Our question concerns Ge2N2O (Cmc2_1): which biaxial strain in the (100) plane yields a minimum direct gap of 2.53 eV within 0.02 eV? We proceed by running PBE calculations in GPAW. Since calculations could be done at -2.4, -1.2, 0, +1.2 and +2.4 % only, the question must be answered among these values.

The first run, at 0 %, gives 2.65 eV. This is too high, and a single run does not tell us which way to move, so a second run is made at -1.2 %. It gives 2.73 eV.

That moved us away from the target, so we go to the other side, to +1.2 %, and obtain 2.54 eV. Since this is within the tolerance of the target value, the search is complete after three runs.

All of the calculations mentioned so far appear below, listed in the order in which they were run.

| strain (%) | minimum direct gap (eV) |
|---|---|
| 0 | 2.65 |
| -1.2 | 2.73 |
| 1.2 | 2.54 |